The target was a volume per atom of 14.82 Å³, within 0.40 Å³, among 8 crystals that contain tin. Calculations used optB88-vdW in CP2K, one candidate at a time.

Each candidate's mean atomic mass was available in advance and is tabulated here.

```
candidate,structure,mean atomic mass (u)
TaSnS4,P-6m2,71.3
BaSnO3,cubic perovskite,60.8
GeSn2Se3S3,Cm,71.5
Sn2SeS3,P3m1,68.8
Sn4PbS5,I4/mmm,84.2
SnSeS,P2/m,76.6
ZnSnO3,R-3,46.4
WSnSe2S2,P3m1,87.4
```

The search drew on earlier results for crystals that contain tin, in which a higher mean atomic mass mostly coincided with a larger volume per atom.

The first candidate was GeSn2Se3S3, with a calculated volume per atom of 24.32 Å³. Since the value exceeded the target, ZnSnO3 was chosen for its lower mean atomic mass of 46.4 u. Its result was 11.95 Å³. Too low. A higher mean atomic mass was sought, and Sn2SeS3, at 68.8 u, gave 24.56 Å³. Too high. A lower mean atomic mass was sought, and BaSnO3, at 60.8 u, gave 14.88 Å³. With this result inside the tolerance, the crystal was identified and no further candidates were examined. The search used four runs.